**Screening of crystals of space group P4/mmm for a target density**

From 11 crystals of space group P4/mmm, a crystal with a density of 4.3 g/cm³, within 0.1 g/cm³, was sought. Each candidate was calculated individually with PBE in VASP. Known values of the mean atomic mass for all candidates were as follows.

| candidate | mean atomic mass (u) |
|---|---|
| SeO | 47.48 |
| Ti2Cl | 43.73 |
| TaAl5B | 46.67 |
| Na3Ti2O | 30.12 |
| PdW2Si5 | 76.82 |
| ZnBrF5 | 34.32 |
| Ti2OsB2 | 61.52 |
| Sc2AlN3 | 26.49 |
| WSiS2N | 58.01 |
| TiGa6 | 66.60 |
| La2LuN3 | 82.47 |

Earlier results for crystals of space group P4/mmm showed that those with a higher mean atomic mass mostly had a higher density. This guided the choice of candidates.

The first candidate was Ti2OsB2, for which the density came out as 5.5 g/cm³.

The result was too high, so a crystal with a lower mean atomic mass was chosen next: SeO, with a mean atomic mass of 47.48 u. It gave 6.3 g/cm³.

The rule of thumb failed for SeO, whose result lay further from the target. The mean atomic mass alone was therefore not decisive, and the search went on. The next candidate, Sc2AlN3, was chosen for its lower mean atomic mass of 26.49 u, because the previous value was too high. It gave 4.3 g/cm³.

This crystal was therefore the one sought, and the search ended.